To find which of 9 films that contain aluminium has an ionisation energy of 7.11 eV within 0.10 eV, calculations with PBE in CP2K were carried out candidate by candidate. The band gap of each candidate, as known from earlier calculations, is listed in the following table.

| candidate | crystal structure | film | band gap (eV) |
|---|---|---|---|
| NbAlO4(100) | C2/m | 17.5 Å | 3.157 |
| Sc2AlN3(001) | Immm | 18.3 Å | 0.695 |
| YScAlInN4(010) | Cm | 5.3 Å | 0.813 |
| KAlMo2O8(10-10) | P-3m1 | 4.9 Å | 0.496 |
| Al2GaSb3(11-20) | P3m1 | 8.8 Å | 0.778 |
| Al2Rh4S9(0001) | – | 8 Å, Al at the surface | 0.825 |
| SrAl2Si2(11-20) | – | 8 Å, Sr at the surface | 0.512 |
| AlGaInAs3(11-20) | P3m1 | 8.3 Å | 1.175 |
| AlGaO3(11-20) | R3c | 9.9 Å | 2.103 |

The selection was guided by earlier results for films that contain aluminium, in which a larger band gap is mostly accompanied by a higher ionisation energy.

First, AlGaInAs3(11-20) was calculated, yielding an ionisation energy of 5.07 eV. This result is too low, so a candidate with a larger band gap was taken next: AlGaO3(11-20), with a band gap of 2.103 eV. It gave 7.08 eV. With this, the sought crystal was found after two runs in total.